This section seeks the biaxial strain in the (001) plane at which ZrAl3 (I4/mmm) attains a mean nearest-neighbour distance of 2.9334 Å, to within 0.0050 Å, using PBE as implemented in VASP 6.6.1. Calculations are available only at 0, +1.5, +3 and +4.5 %, so the answer can be given only in terms of these settings.

Starting at 0 %, the first run returns 2.8407 Å. The present value is too low. Given that stretching a crystal usually moves its atoms apart, the appropriate step is towards +3 %, and the run at that setting returned 2.9077 Å. A straight line through the last two runs reaches the target at about +4.2 %. The nearest available setting is +4.5 %, which gives 2.9329 Å. Since this agrees with the target of 2.9334 Å within the tolerance, no further runs are needed.